The density of MgAl2O4 (spinel) is to be brought to 3.630 g/cm³, within 0.004 g/cm³, by choosing the pressure. The calculations use VASP with PBEsol. Calculations can be done at 0, 1.5, 3 and 4.5 GPa and at no other setting.

At 0 GPa, the first run gives 3.549 g/cm³.

It is known that pressure raises the density. With the current value too low, the search continues at 3 GPa, which yields 3.603 g/cm³.

By a linear estimate from the last two runs, the target lies at about 4.5 GPa. The next run is at 4.5 GPa, the nearest available setting, and gives 3.629 g/cm³.

This agrees with 3.630 g/cm³ to within the tolerance, and the search is complete.

For reference, the runs are listed below in the sequence in which they were performed.

| pressure (GPa) | density (g/cm³) |
|---|---|
| 0 | 3.549 |
| 3 | 3.603 |
| 4.5 | 3.629 |